Using HSE06 in VASP, we look through 12 crystals that contain aluminium one by one for a formation energy of −1.478 eV/atom, within 0.100 eV/atom.

The table below lists the volume per atom for each candidate, taken from earlier calculations.

```
candidate    structure  volume per atom (Å³)
AlCdSbSe           R3m                  29.0
AlCdPS             R3m                  22.5
AlAs         NiAs type                  18.0
AlAgS2            P3m1                  18.4
Al3Ga2InAs6       P3m1                  23.7
Sr2NbAlO6       P4/mmm                  11.9
Al2GaBiO6           R3                  10.1
ScAlO3            R-3c                   9.4
YScAlInN4         P2/m                  11.6
AlGaAg2Se4         I-4                  24.9
Al4GaAs3P2       I-4m2                  21.8
Al2SbAs          P-6m2                  20.5
```

In earlier work on crystals that contain aluminium, the formation energy has generally been higher where the volume per atom is larger, so we pick candidates with that in mind.

A first calculation, for ScAlO3, yields a formation energy of −3.372 eV/atom. Too low, then, so we look for a larger volume per atom and pick Al2SbAs (20.5 Å³). The result is −0.135 eV/atom. The linear estimate from the last two results is a volume per atom of about 15.9 Å³. The closest remaining candidate is AlAs, at 18.0 Å³, which gives −0.333 eV/atom. Too high, then, so we look for a smaller volume per atom and pick YScAlInN4 (11.6 Å³). The result is −1.161 eV/atom. The result is too high. Choosing a smaller volume per atom, we take Al2GaBiO6, whose volume per atom is 10.1 Å³, and get −2.244 eV/atom. Outcome: no match. The volume per atom being sought should lie between 10.1 Å³ and 11.6 Å³, judging by the results and the rule behind the search, yet no untried candidate has a volume per atom in that interval. The best we managed was −1.161 eV/atom, for YScAlInN4.